Determining the strain along [001] under uniaxial stress needed for a given transverse strain of Al5Sb2As2P (Cm)

Our question concerns Al5Sb2As2P (Cm): for which strain along [001] under uniaxial stress is its transverse strain equal to 0.57 %, within a tolerance of 0.05 %? We answer it by calculation, using VASP 6.6.1 with PBE. It should be kept in mind that runs are possible at -2.4, -1.2, +1.2 and +2.4 % and at no other settings.

To begin with, we try +1.2 %, and the result is -0.22 %. Our result is too low, and we use what is known to decide the next step. As a crystal that is stretched in one direction usually shrinks across it, the appropriate setting is -1.2 %. With it we obtain 0.27 %. The last two runs define a straight line, which crosses the target at approximately -2.7 %. At the nearest available setting, -2.4 %, we obtain 0.54 %. The result meets the target of 0.57 % within the tolerance, and no further runs are needed.